Target: Young's modulus of 127.8 GPa, within 3.0 GPa, among 10 crystals of space group P-3m1. Method PET-OMat-S+D3(BJ), program UPET, one candidate per run. Values of volume per atom for the candidates are known from earlier calculations and are given in the following table.

| candidate | volume per atom (Å³) |
|---|---|
| Hf5Se2S8 | 22.0 |
| Y2O3 | 13.5 |
| YSc2N3 | 12.3 |
| NiO2 | 10.0 |
| GaInS2 | 23.9 |
| La2O3 | 16.2 |
| Cd2Sb2Te5 | 29.5 |
| TiSn2S6 | 21.4 |
| Sc2O3 | 11.0 |
| MoSeS | 18.6 |

Earlier results for crystals of space group P-3m1 show that those with a larger volume per atom mostly have a lower Young's modulus. This trend, which holds for crystals of space group P-3m1, was used to guide the choice.

1. First run, Hf5Se2S8: Young's modulus 69.2 GPa.
2. Too low. Next is MoSeS, whose volume per atom is smaller (18.6 Å³). Result: 83.8 GPa.
3. This is too low, so a crystal with a smaller volume per atom is taken next: La2O3, with 16.2 Å³. It gives 109.5 GPa.
4. Linear estimate: volume per atom about 14.5 Å³. The closest remaining candidate is Y2O3, at 13.5 Å³. Result: 128.3 GPa.

This crystal is the one sought, and the search ends here.